Runs with PBEsol in Quantum ESPRESSO 7.5 determine the biaxial strain in the (010) plane at which LaAuO2 (Pnnm) has a minimum direct gap of 2.26 eV, within 0.01 eV. Only the settings 0, +0.5, +1 and +1.5 % are available for this search.

Starting at 0 %, the calculation gives 2.15 eV. The opening run takes the outermost setting and falls short of the target. No setting lies further out, so the next candidate is +0.5 %. It gives 2.19 eV. A straight line through the two latest results meets the target near +1.37 %. The closest available setting is +1.5 %, which gives 2.26 eV. This result is close enough to 2.26 eV, and the search ends after three runs.